Here's a search for the biaxial strain in the (001) plane at which TaSbO5 (P2/m) has a minimum direct gap of 0.95 eV (tolerance 0.03 eV). All runs are PBE, done in GPAW. For reference, the setup only allows runs at 0, +0.8, +1.6 and +2.4 %.

I started at 0 % and got 1.29 eV. That first value was too high, and because it came from the setting at the edge of the range, there's just one direction left to try. +0.8 % came next and gave 1.12 eV.

A straight line through the last two runs hits the target at about +1.60 %. The nearest setting available is +1.6 %, which gives 0.94 eV. That's within the tolerance, so the search is done.